The aim of this numerical experiment is to find, among 11 crystals that contain tellurium, one whose effective hole mass is 0.31 mₑ within 0.01 mₑ. The effective hole mass is calculated with PBE in CP2K, one candidate at a time. Values of the minimum direct gap from earlier calculations are available for all candidates and are listed below.

| candidate | structure | minimum direct gap (eV) |
|---|---|---|
| Ge6SnTe6Se | Cm | 0.45 |
| Cd8Te3Se2S3 | Pm | 0.34 |
| Mg2Cd3Te4Se | Cm | 1.07 |
| Zn7Te2Se2S3 | Imm2 | 0.81 |
| In8TeSeS6 | Cm | 1.41 |
| Zn5Te2SeS2 | Imm2 | 0.98 |
| Al2Ag2TeSe3 | C2 | 0.99 |
| Bi2Sb2Te5Se | Pm | 0.39 |
| GaInHgTe4 | I-4 | 0.70 |
| MgCd2Te2Se | Cm | 0.82 |
| Li8Te3O | Pm-3m | 1.50 |

Earlier results for crystals that contain tellurium show that those with a larger minimum direct gap mostly also have a larger effective hole mass, and this guides the choice of the next candidate.

1. As the first candidate we take Mg2Cd3Te4Se. Its effective hole mass comes out at 0.49 mₑ.
2. Since the result lies above the target, we turn to a crystal with a smaller minimum direct gap, namely GaInHgTe4 at 0.70 eV. It gives 0.18 mₑ.
3. By a straight line through the last two results, the target lies near a minimum direct gap of 0.86 eV. MgCd2Te2Se comes closest among the rest (0.82 eV) and gives 0.21 mₑ.
4. The result is below the target, so we continue with Al2Ag2TeSe3, a candidate with a larger minimum direct gap (0.99 eV), and obtain 0.31 mₑ.

This crystal thus meets the target within the tolerance, which concludes the search after four runs.